## Finding a target band gap among crystals that contain selenium

Which of 10 crystals that contain selenium has a band gap of 2.831 eV, within 0.060 eV? We calculate the band gap with vdW-DF3-opt1 in Quantum ESPRESSO 7.5, one candidate at a time. The structures come from an earlier relaxation with r2SCAN. The mean atomic mass is known for all candidates. The table collects it.

| candidate | mean atomic mass (u) |
|---|---|
| BaMo3Se3 (P6_3/m) | 95 |
| MgZnSe2 (R3m) | 62 |
| Ag3SeNO3 (R3c) | 58 |
| ZnCu2PbSe4 (I-42m) | 89 |
| CdCu2SnSe4 (I-42m) | 84 |
| MgCu2SnSe4 (I-42m) | 73 |
| ZnCu2GeSe2S2 (Pmn2_1) | 61 |
| HfZnCu2Se4 (I-42m) | 86 |
| Cu2ZnSnSe4 (I-42m) | 78 |
| Be2SeS (I-42d) | 32 |

The choice follows a trend seen in earlier results for crystals that contain selenium. Those with a higher mean atomic mass mostly have a smaller band gap.

The first candidate is MgZnSe2. It gives 1.494 eV. Too low. A lower mean atomic mass should help, so we try Be2SeS (32 u) and get 2.831 eV. This crystal meets the requirement, and we end the search.